Calculations with PBEsol in VASP 6.6.1 are used to identify which of 14 crystals that contain phosphorus has a band gap of 0.608 eV, to within 0.040 eV. They are done one candidate at a time.

The table below lists the candidates together with their mean atomic mass, which is already known.

| candidate | structure | mean atomic mass (u) |
|---|---|---|
| TaPF | Cmmm | 77.0 |
| B7Sb4P3 | R3m | 46.8 |
| Al2Ga3InAs4P2 | Pm | 61.6 |
| Al8As7P | P3m1 | 48.2 |
| ZnGeAsP | P-4 | 61.0 |
| Ca2As5P | Cm | 60.7 |
| WP2 | I4/mcm | 81.9 |
| Sc2Hf3PC4 | R3m | 70.4 |
| Ca4SbPO | I4mm | 47.0 |
| Cd2SiGeAs2P2 | P1 | 67.2 |
| In4BiSb2P | Pmm2 | 117.8 |
| AlGa4SbP4 | Cm | 55.2 |
| Ca3In2P4 | Pnnm | 52.6 |
| In6BiSbAs2P2 | C2 | 102.6 |

Earlier results for crystals that contain phosphorus show that those with a higher mean atomic mass mostly have a smaller band gap. This guides the choice of the next candidate.

The calculation for In4BiSb2P, the first candidate, yields 0.000 eV. Too low. We move to a lower mean atomic mass and take WP2, whose mean atomic mass is 81.9 u. The result is 0.000 eV. The value is below the target, which points to a lower mean atomic mass. Accordingly, AlGa4SbP4 (mean atomic mass 55.2 u) is calculated and gives 0.633 eV. With this value the target of 0.608 eV is met within the tolerance, and this crystal is taken as the one sought.